# Pressure required for a target volume per atom in LaMgScO4 (I4mm)

For LaMgScO4 (I4mm), runs with PBEsol in VASP were used to locate the pressure that gives a volume per atom of 11.803 Å³ ± 0.030 Å³. Results exist for the settings 0, 2, 4 and 8 GPa only. Intermediate settings were not computed.

A first calculation at 0 GPa gives 12.108 Å³.

As pressure lowers the volume per atom, and the value obtained so far was too high, the search continued with 2 GPa. The result was 11.940 Å³.

A linear estimate from the last two results places the target near 3.6 GPa. The closest setting, 4 GPa, gives 11.784 Å³.

This value lies within the tolerance of the target, and the search stops after three runs.